**Target volume per atom of Si7Ge3Sn2 (Cm): search over strain along [001] under uniaxial stress**

At which strain along [001] under uniaxial stress does the volume per atom of Si7Ge3Sn2 (Cm) reach 24.01 Å³, within 0.04 Å³? This is determined by calculations with GFN1-xTB in tblite. No settings other than -1.5, 0, +1.5 and +3 % were considered in the calculations.

The search is started at 0 %, where 23.89 Å³ is obtained.

The next run used +3 %, which gave 24.26 Å³. This setting was chosen on the side indicated by physics, since stretching a crystal usually gives it more volume and the preceding value was too low.

A linear estimate through the last two results gives about +1.0 %. The closest available setting, +1.5 %, is used next and yields 24.08 Å³.

Although 24.01 Å³ is bracketed by the results for 0 % and +1.5 %, which are neighbouring settings, neither result is close enough to it. No finer setting is available. The best result is 24.08 Å³, for +1.5 %, and linear interpolation puts the target at about +0.9 %.

The runs are summarized in the following table in the order in which they were made.

\begin{tabular}{lr}
\hline
strain (\%) & volume per atom (Å³) \\
\hline
0 & 23.89 \\
3 & 24.26 \\
1.5 & 24.08 \\
\hline
\end{tabular}